# TaNb (CsCl type): finding the share of Ta replaced by Mo that gives the wanted density of states near the Fermi level

At what share of Ta replaced by Mo does the density of states near the Fermi level of TaNb (CsCl type) reach 1.29 states/eV per atom, within 0.03 states/eV per atom? We answer this with PBEsol calculations in Quantum ESPRESSO. Keep the available settings in mind. They are 0, 33.3, 66.7 and 100 %, and nothing in between.

The first try is at 100 %, and it gives 0.66 states/eV per atom. Since the first setting was at the end of the list and gave a value that is too low, the remaining settings all lie on one side. We take 66.7 %. The result is 0.86 states/eV per atom. The value moved toward the target, but not all the way. The next setting is 33.3 %, further on. There we get 1.07 states/eV per atom.

Right direction, not far enough. We continue to 0 % and get 1.31 states/eV per atom. That is within the tolerance, so the search stops here. An interpolation between the runs puts exactly 1.29 states/eV per atom at roughly 2.8 %.

Here are all the runs from above, in the order in which they were done.

```
share replaced (%)  DOS within 0.4 eV of the Fermi level (states/eV per atom)
100                                                                      0.66
66.7                                                                     0.86
33.3                                                                     1.07
0                                                                        1.31
```